To find which of 11 crystals that contain aluminium reaches a formation energy of -0.4267 eV/atom within 0.0400 eV/atom, the candidates are calculated one by one with PBEsol in SIESTA. For each candidate, the mean nearest-neighbour distance is already known from earlier calculations and is given in the following table.

```
candidate,structure,mean nearest-neighbour distance (Å)
Sc2AlGaIn2N6,Cm,2.017
AlCu2Ru,P-3m1,2.591
Li4Al3GaO8,C2,1.821
TiTaAl4Ni2,Pmm2,2.543
Al4SbAs3,P-43m,2.507
AlCuAg,Imm2,2.599
Al3InSe4,Pm-3m,2.791
Al2AsN,P-4m2,2.090
Na4AlAgSn2,C2/m,2.967
MnAl6,Cmcm,2.491
BaLaAl2Ge2,Pmm2,2.778
```

As earlier results for crystals that contain aluminium show, those with a larger mean nearest-neighbour distance tend to have a higher formation energy, which serves as a guide in choosing candidates. Starting with BaLaAl2Ge2, the calculation gives -0.6060 eV/atom. The result is too low, so the next candidate should have a larger mean nearest-neighbour distance: Al3InSe4, at 2.791 Å, which gives -0.4351 eV/atom. Since the result is close enough to the target of -0.4267 eV/atom, this is the crystal sought, found after two runs.